**Searching among crystals of space group R-3m for a target minimum direct gap**

Which of 12 crystals of space group R-3m has a minimum direct gap of 1.90 eV, within 0.06 eV? To find out, the minimum direct gap was calculated for one candidate after another with rSCAN in VASP 6.6.1.

The following table lists the known mean atomic mass of each candidate.

| candidate | mean atomic mass (u) |
|---|---|
| RbBiTe2 | 137.41 |
| Ba2NCl | 81.03 |
| RbTaN2 | 73.61 |
| CaGeS2 | 44.21 |
| Pb2SeS | 131.36 |
| Ba2SbCl | 107.97 |
| Ba2AsCl | 96.26 |
| ZrHfO4 | 55.62 |
| Ba2PCl | 85.27 |
| InAgO2 | 63.67 |
| Li5NCl2 | 14.95 |
| AgHF2 | 36.72 |

For crystals of space group R-3m, earlier results suggest that a higher mean atomic mass usually goes with a smaller minimum direct gap. This trend helped to decide which candidate to try next.

The search started with Pb2SeS, giving a minimum direct gap of 0.64 eV. Since the result is too low, I moved to Ba2NCl, whose mean atomic mass is lower at 81.03 u, and this gives 1.24 eV. The last two results give a linear estimate of about 25.67 u for the mean atomic mass. Among those left, Li5NCl2 comes nearest at 14.95 u, and its result is 2.63 eV. A linear estimate based on the last two results suggests a mean atomic mass of about 49.65 u. Of the remaining crystals, CaGeS2 (44.21 u) lies nearest to this, and its result is 1.89 eV. This is close enough to 1.90 eV to meet the tolerance, so this crystal is the one that was wanted.